Screening of crystals of space group Amm2 for a target formation energy

The task is to identify which of 10 crystals of space group Amm2 has a formation energy of -0.6560 eV/atom within 0.1000 eV/atom. Candidates are calculated one after another with PBE, using Quantum ESPRESSO 7.5.

The candidates are listed below together with their mean nearest-neighbour distance, taken from earlier calculations.

| candidate | mean nearest-neighbour distance (Å) |
|---|---|
| Zr3Ta3Sb4 | 2.881 |
| ZrHf3N2 | 2.242 |
| ZrHf2GeO8 | 1.968 |
| Zr2HfTiO8 | 2.007 |
| ScInN2 | 2.263 |
| ZrHf3O8 | 2.063 |
| Ga3InAsN3 | 2.054 |
| HfTi4Nb5Si6 | 2.603 |
| CaMgTi4O8 | 2.053 |
| Ti2Co3Si3Ge | 2.385 |

In earlier results for crystals of space group Amm2, the mean nearest-neighbour distance and the formation energy mostly increase together. This relation, limited to crystals of space group Amm2, served as a guide in the search.

The first candidate is ZrHf3O8, for which a formation energy of -3.4684 eV/atom is obtained. Since the value is too low, the search moves to a larger mean nearest-neighbour distance. For HfTi4Nb5Si6, with 2.603 Å, -0.7132 eV/atom is obtained. This crystal is thus the one sought, and no further candidates were calculated. In total, two runs were made.